My goal was to find, among 9 crystals that contain sulfur, one whose minimum direct gap comes to 1.47 eV within 0.04 eV. I ran rVV10 calculations in Quantum ESPRESSO 7.5 for one candidate at a time. I should mention that the geometries were relaxed beforehand with r2SCAN. I already had the mean atomic mass for all of them:

```
candidate     structure  mean atomic mass (u)
ZnS            wurtzite                  48.7
Na2SrGeS4         I-42m                  41.8
ZnS              P6_3mc                  48.7
Zn4SeS3              Pm                  54.6
Cd4SeS3              Pm                  78.1
NaGaS2            I-42d                  39.2
LiGaS2            I-42d                  35.2
AgSbS2              R3m                  73.4
ZnAg2HgAs2S6         P1                  68.7
```

I chose with one rule in mind: for crystals that contain sulfur, earlier results show the mean atomic mass and the minimum direct gap mostly move in opposite directions, so a higher mean atomic mass points to a smaller minimum direct gap.

I started with Cd4SeS3, whose minimum direct gap came out at 0.67 eV. As the last result was too low, the search moved to a lower mean atomic mass and took ZnAg2HgAs2S6 (68.7 u), giving 1.51 eV. So this one fits, and I did not need to look further.